The target was a formation energy of -0.63 eV/atom, with a tolerance of 0.03 eV/atom, and the candidates were 11 crystals that contain platinum. Each run used PBE in VASP and covered a single candidate.

The table below lists the mean nearest-neighbour distance of each candidate, taken from earlier calculations.

```
candidate	structure	mean nearest-neighbour distance (Å)
PtIrO4	P-42_1m	1.99
Al2Ni5Pt	R-3m	2.44
CoNi3Pt4Si8	Pm	2.34
CuPt7	Fm-3m	2.78
NiPt	CsCl type	2.58
MnFeNi3Pt3	P-4m2	2.60
PdPtSiGe	Pmc2_1	2.48
HfNiPtSi2	I-4m2	2.44
Ni3Au2Pd2Pt	Fmm2	2.65
AuPt3	Cu3Au type	2.84
Fe2NiPt	Cmmm	2.60
```

Earlier data on crystals that contain platinum showed a larger mean nearest-neighbour distance mostly paired with a higher formation energy. The next candidate was chosen with this in mind.

1. The first candidate was PdPtSiGe, whose formation energy came out as -0.52 eV/atom.
2. Since the last result was too high, a candidate with a smaller mean nearest-neighbour distance was taken. For Al2Ni5Pt (2.44 Å), -0.41 eV/atom was obtained.
3. The rule of thumb failed for Al2Ni5Pt, whose result moved away from the target. Since mean nearest-neighbour distance evidently did not settle the matter alone, we carried on. Being too high, the result led to the choice of CoNi3Pt4Si8, a crystal with a smaller mean nearest-neighbour distance of 2.34 Å, which yielded -0.59 eV/atom.
4. Being too high, the result led to the choice of PtIrO4, a crystal with a smaller mean nearest-neighbour distance of 1.99 Å, which yielded -0.62 eV/atom.

With the value inside the tolerance around the target of -0.63 eV/atom, this crystal was the answer, found after four runs.